# Which pressure gives BaSe (rock salt) the right minimum direct gap

We want to find the pressure at which BaSe (rock salt) has a minimum direct gap of 2.732 eV, give or take 0.030 eV. To get there, we run G0W0@PBEsol in VASP. All structures had already been relaxed with PBEsol before these calculations. We can only run it at 0, 2, 4 and 8 GPa, so those are the settings to pick from.

Our first run is at 0 GPa, and it comes out at 3.297 eV. Too high on the first try, and that was at the end of the range, so there is nothing further in that direction. We go to 2 GPa, which comes out at 3.154 eV. From a straight line through the last two runs, the target should be around 7.9 GPa. We run at 8 GPa, the nearest available setting, and get 2.749 eV. That lands inside the tolerance around the target of 2.732 eV, so we stop.

The table below lists every run described so far, in the order it was made.

```
pressure (GPa)  minimum direct gap (eV)
0                                 3.297
2                                 3.154
8                                 2.749
```